The aim here is to find the pressure at which the volume per atom of K2SnPbBr6 (P4/mmm) equals 39.645 Å³ to within 0.200 Å³. The calculations use PBE as implemented in the unnamed code. Calculations are available only at 0, 0.5, 1 and 2 GPa.

The search starts at 0 GPa, where the result is 41.577 Å³. So far the value is too high. It is known that pressure lowers the volume per atom. The next run accordingly used 1 GPa and obtained 39.663 Å³. The result is close enough to 39.645 Å³ to lie within the tolerance, so the search stops here.